Our task concerns PtS (P4_2/m). We look for the share of S replaced by Se at which its lattice parameter a is 6.4912 Å, within 0.0200 Å. The calculations use PET-OMat-S and run in UPET. Only the following settings can be chosen for a run: 0, 12.5, 50, 75 and 100 %.

Let us start with 12.5 %. The result is 6.5181 Å.
The target is lower than this. With only one run, the direction is unknown. So we also calculate at 50 %, which yields 6.6465 Å.
A straight line through the two latest points crosses the target at roughly 5 %. So we go to 0 %, the nearest setting. This gives 6.4773 Å.
This is within the tolerance. So the search stops here.